This search covers 8 crystals that contain lutetium. The target is a formation energy of -2.40 eV/atom, within 0.10 eV/atom, calculated with SevenNet-0 in SevenNet for one candidate at a time.

From earlier calculations, the candidates have the following values of volume per atom.

```
candidate,structure,volume per atom (Å³)
LuTaO4,C2/c,12.0
Lu3Sc5Te,P-62m,25.8
La2LuAlO6,C2/m,12.9
LuCdSn,half-Heusler,26.9
LuGaO3,I4/mcm,10.9
Lu2MgO4,I4/mmm,11.7
La3LuO6,P3m1,15.6
LuScAl2Se6,P2_1/c,23.7
```

The choice is guided by earlier results for crystals that contain lutetium: in these, a larger volume per atom mostly accompanies a higher formation energy.

The search begins with LuCdSn. Its formation energy is calculated as -0.28 eV/atom. The result exceeds the target, so the search turns to a smaller volume per atom. With La3LuO6, whose volume per atom is 15.6 Å³, the value is -3.47 eV/atom. This is too low, so a crystal with a larger volume per atom is taken next: LuScAl2Se6, whose volume per atom is 23.7 Å³. It gives -1.17 eV/atom. Status: no match. Wanted volume per atom: between 15.6 Å³ and 23.7 Å³, as inferred from the results so far and the search rule. Untried candidates in that range: none. Closest result: La3LuO6, -3.47 eV/atom.